The target is a lattice parameter c of 11.5573 Å for Nb2Ru9Mo (P4/mmm), with a tolerance of 0.0040 Å. The pressure is varied between runs, each calculated with r2SCAN in VASP. At settings other than 0, 2, 4 and 6 GPa, no runs could be done.

The calculation at 0 GPa serves as a starting point and gives 11.6090 Å. The current result is too high, and pressure usually shortens the lattice parameters. This fixes the side on which the next setting is chosen. At 4 GPa the calculation gives 11.5576 Å. Since this value satisfies the tolerance, the search terminates after two runs.